Finding the pressure that gives Ni3PdGe4 (Pm) the wanted lattice parameter b

The task is to find the pressure at which the lattice parameter b of Ni3PdGe4 (Pm) reaches 3.514 Å, within 0.003 Å. We answer this with PBE calculations in VASP. You can pick from 0, 1.5, 3, 4.5 and 6 GPa, and no other settings are possible for the runs.

Starting at 0 GPa, we obtain 3.519 Å. It helps to remember that pressure usually shortens the lattice parameters. Our value is too high, so 3 GPa is the next setting on the right side, and it gives 3.494 Å.

The target lies between the results at 0 GPa and 3 GPa, so we try 1.5 GPa, which lies in between. It gives 3.506 Å. Between 0 GPa and 1.5 GPa there is no further setting to try, and neither of them lands within the tolerance of the target. Of the two, 0 GPa comes closest with 3.519 Å. If we draw a straight line between the results, 3.514 Å is reached at about 0.6 GPa.